I looked for the pressure at which the density of CeO2 (CdI2 type) comes to 5.97 g/cm³, within 0.03 g/cm³, using r2SCAN+rVV10 in the unnamed code. The available settings for runs are -1, 0, 0.3, 0.7, 1.5, 3, 5, 7.5 and 10 GPa, and no others.

The first run, at 0 GPa, gives 5.80 g/cm³. The value so far is too low. Since pressure raises the density, the next run was 1.5 GPa, which gave 6.09 g/cm³.

The linear estimate from the last two runs is about 0.88 GPa. The closest setting available is 0.7 GPa, giving 5.95 g/cm³. The result is within the tolerance. The search is finished after three runs.